Sought is the crystal among 8 phosphorus vacancies with a defect formation energy of 3.886 eV, within 0.100 eV. The defect formation energy is calculated one candidate at a time with PBEsol in VASP 6.6.1. For each candidate, the maximum shift of a host atom from previous calculations is shown in the table below.

\begin{tabular}{lrrr}
\hline
candidate & crystal structure & defect & max. shift of a host atom (Å) \\
\hline
B6AsP5 & Cm & P vacancy (site 4 of 5), cell of 35 atoms & 0.157 \\
Ga2AsP & R3m & P vacancy (site 2 of 2), cell of 31 atoms & 0.351 \\
Al5GaP6 & Pm & P vacancy (site 6 of 6), cell of 23 atoms & 0.420 \\
Ga3InAs2P2 & Pmm2 & P vacancy (next to 2 Ga and 2 In), +1\% biaxial strain in the (001) plane, cell of 31 atoms & 0.513 \\
Ga2InP3 & P3m1 & P vacancy (next to 4 Ga), cell of 23 atoms & 0.432 \\
MgCuPI & Pmm2 & P vacancy, cell of 31 atoms & 1.424 \\
Al3InP4 & P-43m & P vacancy, cell of 31 atoms & 0.790 \\
MgSiP2O8 & Amm2 & P vacancy (site 2 of 2), cell of 23 atoms & 0.410 \\
\hline
\end{tabular}

The choice is guided by a trend seen in earlier results for phosphorus vacancies: as the maximum shift of a host atom rises, the defect formation energy mostly falls. The first candidate is the P vacancy in MgCuPI, with a defect formation energy of 0.279 eV. Since the value is too low, the P vacancy in Ga3InAs2P2 is calculated next for its smaller maximum shift of a host atom of 0.513 Å. The result is 2.682 eV. The result is too low. The P vacancy in Al5GaP6, whose maximum shift of a host atom is smaller at 0.420 Å, follows and gives 3.904 eV. The search among the crystals ends here, since this one fulfils the condition.